For Ta2NbN3 (P-62m), at which thickness of a film with (10-10) faces does the density of states near the Fermi level come to 0.97 states/eV per atom within 0.03 states/eV per atom? This is settled by PBE calculations in CP2K. Before these calculations, all structures were relaxed with PBEsol. We can run at 4.5, 9, 13.5 and 18 Å and at no other settings.

At 9 Å the calculation returns 0.49 states/eV per atom. The result falls short of the target, but one run alone says nothing about the direction, so 13.5 Å is tried next and gives 0.39 states/eV per atom. That step made things worse, and the next run goes the other way, to 4.5 Å. Result: 0.97 states/eV per atom. Inside the tolerance, so no further runs are needed. Three runs in all.